**Screening crystals that contain zinc for a target band gap**

Which of 12 crystals that contain zinc has a band gap of 3.04 eV, within 0.10 eV? The band gap is calculated for one candidate at a time, with HSE06@PBE in GPAW. Relaxation of the structures was done earlier, with PBE. For each candidate, the known mean atomic mass is shown in the table.

| candidate | structure | mean atomic mass (u) |
|---|---|---|
| MgZnO2 | P-4m2 | 30 |
| MgZnSi2N4 | P2_1 | 25 |
| ZnCd3Se3S | Pm | 84 |
| Mg2Zn3SnSe3S3 | P31m | 58 |
| MgZnO2 | P4/mmm | 30 |
| Mg2ZnO3 | P-6m2 | 27 |
| ZnCd2Se2S | Cm | 80 |
| ZnO | Pm-3n | 41 |
| NaZnP2HO7 | P-1 | 22 |
| MgZn2O3 | Pmm2 | 34 |
| Zn2SiGeP4 | I-4 | 44 |
| ZnO | P4_2/mnm | 41 |

We choose candidates using a trend in earlier results for crystals that contain zinc. In these, the band gap is mostly smaller when the mean atomic mass is higher.

1. ZnO (Pm-3n) is the first candidate. It gives 2.72 eV.
2. Since the value is too low, we move to a lower mean atomic mass. The candidate is MgZn2O3 (34 u), which gives 3.03 eV.

This crystal meets the target. The search took two runs.